A search among crystals of space group Pm-3m for a prescribed Debye temperature

Which of 15 crystals of space group Pm-3m has a Debye temperature of 397.82 K, within 10.00 K? The candidates are calculated one by one with PET-OMat-S in UPET. Prior to the search, the mean atomic mass of each candidate is known. These values are given below.

| candidate | mean atomic mass (u) |
|---|---|
| CdNi3N | 60.50 |
| TlMo3N | 101.25 |
| GaCo3N | 52.11 |
| Sc3AlC | 34.77 |
| MnNi2Sb | 73.52 |
| SbO | 68.88 |
| Ni3PdSi8 | 42.26 |
| Li8SeS3 | 19.22 |
| Cr3CuN | 46.71 |
| Mn4C | 46.35 |
| Sb | 121.76 |
| Ti8Mn4Be3Os | 51.25 |
| Fe3NiO4 | 36.28 |
| Zr3HfN4 | 63.52 |
| SrCd3O4 | 61.11 |

In earlier results for crystals of space group Pm-3m, the mean atomic mass and the Debye temperature mostly move in opposite directions: a higher mean atomic mass goes with a lower Debye temperature. This is used to select candidates.

The first candidate is MnNi2Sb, whose Debye temperature comes out as 244.30 K.

The result lies below the target. Moving to a lower mean atomic mass, the next candidate is Ni3PdSi8, at 42.26 u, and it gives 322.64 K.

This is too low, so a crystal with a lower mean atomic mass is taken next: Li8SeS3, whose mean atomic mass is 19.22 u. It gives 503.78 K.

A straight line through the last two results puts the target at a mean atomic mass of about 32.70 u. Of the remaining candidates, Sc3AlC comes nearest (34.77 u), and it gives 628.83 K.

The result for Sc3AlC does not follow the rule of thumb, as it moved away from the target. The mean atomic mass is therefore not all that matters, and the search is continued. Since the value is too high, a candidate with a higher mean atomic mass follows, namely Fe3NiO4 with 36.28 u. The calculation gives 401.99 K.

This crystal is the one looked for, and no further candidates need to be examined.